Tuning the maximum zone-centre phonon frequency without LO shift of KTaO3 (cubic perovskite) by biaxial strain in the (001) plane

The question is at which biaxial strain in the (001) plane the maximum zone-centre phonon frequency without LO shift of KTaO3 (cubic perovskite) equals 640 cm⁻¹, to within 9 cm⁻¹. It is answered by PBEsol calculations carried out in VASP. Runs are available only at the following settings: -3, -2, -1 and 0 %.

The first run is made at 0 % and gives 532 cm⁻¹.

The first run used a setting at one end of the available range and gave a value below the target. Only settings on one side remain. The next run uses -1 % and gives 570 cm⁻¹.

A straight line through the last two runs reaches the target at about -2.8 %. The nearest available setting is -3 %, which gives 659 cm⁻¹.

The target lies between the results at -3 % and -1 %. The next run is at -2 %, which lies between them, and gives 613 cm⁻¹.

Result of the search: no suitable setting. The target value 640 cm⁻¹ lies between the results for the neighbouring settings -3 % and -2 %. Of these, -3 % is closer, at 659 cm⁻¹. Interpolating linearly between them places the target near -2.6 %.

Each run described above appears below, ordered by time of execution.

\begin{tabular}{lr}
\hline
strain (\%) & max. phonon at Γ, no LO shift (cm⁻¹) \\
\hline
0 & 532 \\
-1 & 570 \\
-3 & 659 \\
-2 & 613 \\
\hline
\end{tabular}